**VNiCu (Imm2): finding the strain along [001] under uniaxial stress that gives a target mean nearest-neighbour distance**

At which strain along [001] under uniaxial stress does the mean nearest-neighbour distance of VNiCu (Imm2) come to 2.4505 Å, within 0.0050 Å? This is determined here by calculations with PBEsol, carried out in VASP. Only the settings -3, -1.5, 0, +1.5 and +3 % were available for the runs.

Starting from +3 %, the first result is 2.5137 Å. At this point the result is too high. It is known that stretching a crystal usually moves its atoms apart. This points the search toward 0 %, where the value is 2.4845 Å. A linear estimate from the last two results places the target near −3.5 %, so the next run is at −3 %, the closest available setting. It yields 2.4168 Å. From the last two runs, a linear estimate puts the target at about −1.5 %. The closest setting available is −1.5 %, and there the result is 2.4526 Å. This meets the target of 2.4505 Å within the tolerance, so the search stops after four runs.